The question is which pressure gives BaTiO3 (R3m) a minimum direct gap of 3.919 eV, within a tolerance of 0.010 eV. Each step is a calculation with GLLB-SC, carried out in GPAW 26.7.0. The geometry of each crystal came from an earlier relaxation with PBEsol, a method other than the one used for the values here. Runs are available at 0, 4, 8 and 16 GPa and at no other settings.

To begin with, a run at 0 GPa gives 4.474 eV.

The search began at the edge of the range, where the result turned out too high. That narrowed the options to settings on one side only, and the following run, with 4 GPa, gives 4.208 eV.

On a linear estimate, the target lies at about 8.3 GPa. The nearest setting that can be used is 8 GPa, and it gives 3.960 eV.

That moved in the right direction without quite getting there, and a run further on at 16 GPa gives 3.924 eV.

The result sits close enough to the target to count as a hit, and the search finishes after four runs.